Calculations with LDA in CP2K are used to locate the thickness of a film with (100) faces at which TiSi2 (Cmcm) has a density of states near the Fermi level of 0.589 states/eV per atom, within 0.010 states/eV per atom. Calculations are available only at 3.5, 5.3, 7.1 and 8.9 Å.

Beginning at 5.3 Å, the calculation returns 0.846 states/eV per atom. The result lies above the target. To find out which way to move, a second run is made at 8.9 Å, giving 0.550 states/eV per atom.

Because the target lies between the values at 5.3 Å and 8.9 Å, the search continues at 7.1 Å, where the result is 0.584 states/eV per atom. The target of 0.589 states/eV per atom is met at 7.1 Å, where the value is 0.584 states/eV per atom. The search required three runs.